This search looks for the pressure at which the volume per atom of Si2GeC (P3m1) comes to 14.33 Å³, within 0.05 Å³. Each run uses PBEsol in VASP. Only the values 0, 2, 4 and 6 GPa can be sampled in the calculations.

We start at 0 GPa. The result is 14.98 Å³. The value is too high at this point. We moved to 4 GPa, since pressure lowers the volume per atom. The new value is 14.41 Å³. The direction was right, but the step was too small. A run further on, at 6 GPa, gives 14.18 Å³. No setting meets the target. The settings 4 GPa and 6 GPa are neighbours, and the target of 14.33 Å³ lies between their results. Neither result is within the tolerance. The closest is 4 GPa, with 14.41 Å³. A straight line between the two results reaches the target at about 4.7 GPa.